Finding the strain along [001] under uniaxial stress that gives MnFe2Ni5Pt4 (P4mm) a chosen uniaxial stress

For MnFe2Ni5Pt4 (P4mm), the uniaxial stress should reach 5.3 GPa, within 0.5 GPa. The task is to find the strain along [001] under uniaxial stress at which this happens. Each run is a PBEsol calculation in VASP 6.6.1. We were limited to runs at -3, -1.5, +1.5 and +3 %.

The search begins at +1.5 %. Here the result is 2.6 GPa. So far the result is too low. Since more stretching needs more tensile stress, the next setting should be +3 %. The run with +3 % gives 5.3 GPa. The target of 5.3 GPa is met within the tolerance. The search took two runs.